At which thickness of a film with (110) faces does the ionisation energy of TiO2 (P4_2/mnm) reach 7.44 eV, within 0.01 eV? We answer this with calculations using PBEsol in Quantum ESPRESSO. Runs are available at 6.5, 9.7, 13 and 16.2 Å and at no other settings.

To begin, we try 6.5 Å. The result is 7.52 eV. The value from the first run, made at the end of the range, is too high. The remaining settings all lie on one side, so 13 Å comes next. It yields 7.41 eV. Since 6.5 Å and 13 Å bracket the target, the next run goes in between, at 9.7 Å. The result is 7.44 eV. This result is close enough to the target, so the search stops after three runs.